The aim is to find the share of N replaced by C that gives BN (wurtzite) a lattice parameter c of 4.224 Å, within 0.002 Å. This is worked out with a series of calculations using PBEsol in Quantum ESPRESSO. Results can be obtained for 0, 4.17, 6.25 and 12.5 % and nothing in between.

We start at 0 % and get 4.205 Å. The opening run sat at one end of the range of settings, and its value was too low. With only one direction left to explore, we move to 4.17 %, which produces 4.216 Å. The linear estimate from the last two runs is about 7.2 %. The nearest setting to that is 6.25 %, and the run there gives 4.223 Å. This meets the target of 4.224 Å within the tolerance, so no further runs are needed. In all, the search took three runs.